### How biaxial strain in the plane normal to [001] controls the shortest interatomic distance of MgB2 (P6/mmm)

Goal of this search: a shortest interatomic distance of 1.863 Å for MgB2 (P6/mmm), with a tolerance of 0.004 Å. The setting varied is biaxial strain in the plane normal to [001]. Calculations use PBE in the unnamed code. Each run must use one of the listed settings. These are -1.13, -0.61, 0, +4.22 and +4.84 %.

Run one is at 0 %. It yields 1.776 Å.

Here the result is too low. It is known that stretching a crystal usually moves its atoms apart. Following this, we try +4.84 %. It yields 1.861 Å.

This is within the tolerance. The search ends.